Which biaxial strain in the (001) plane gives Cu2ZnSnS4 (I-4) a mean nearest-neighbour distance of 2.318 Å, within 0.001 Å? Calculations with vdW-DF3-opt1 in Quantum ESPRESSO settle this. Only 0, +1.2, +2.4 and +3.6 % are available as settings for the runs.

Starting at +2.4 %, we obtain 2.325 Å.
So far the result is too high. We know that stretching a crystal usually moves its atoms apart, so the next run uses +1.2 % and gives 2.318 Å.
That is within the tolerance, so no further runs are needed.